Here, 12 crystals that contain indium are candidates, and the task is to find one whose maximum zone-centre phonon frequency without LO shift is 620.53 cm⁻¹, within 20.00 cm⁻¹. Maximum zone-centre phonon frequency without LO shift is calculated for each in turn with r2SCAN in VASP 6.6.1. Each candidate's mean nearest-neighbour distance, known from earlier calculations, is given in the following table.

| candidate | mean nearest-neighbour distance (Å) |
|---|---|
| InGe (zinc blende) | 2.6600 |
| Ga2InN3 (I-4m2) | 1.9956 |
| In4As3P (P-43m) | 2.6014 |
| Al2Ga3InN6 (P-4m2) | 1.9430 |
| In2Co (P4/mmm) | 2.6595 |
| InCdAsTe (R3m) | 2.6859 |
| Al2InBi3 (P3m1) | 2.7884 |
| In3AsP2 (I-4m2) | 2.5767 |
| YIn3N4 (R-3m) | 2.3579 |
| YScIn2N4 (P2/m) | 2.3204 |
| InAlSb2 (R3m) | 2.7152 |
| In4Sb2AsP (I-4) | 2.6517 |

Among crystals that contain indium, a larger mean nearest-neighbour distance has mostly gone with a lower maximum zone-centre phonon frequency without LO shift in earlier results. The search uses this as a guide.

Starting with InCdAsTe, the maximum zone-centre phonon frequency without LO shift comes out as 201.60 cm⁻¹.

Ga2InN3 follows, as its mean nearest-neighbour distance of 1.9956 Å is smaller and the last result was too low. The result is 660.73 cm⁻¹.

Since the result is too high, YScIn2N4 is chosen for its larger mean nearest-neighbour distance (2.3204 Å). It gives 607.28 cm⁻¹.

This is within the tolerance of the target, so this crystal is the one sought.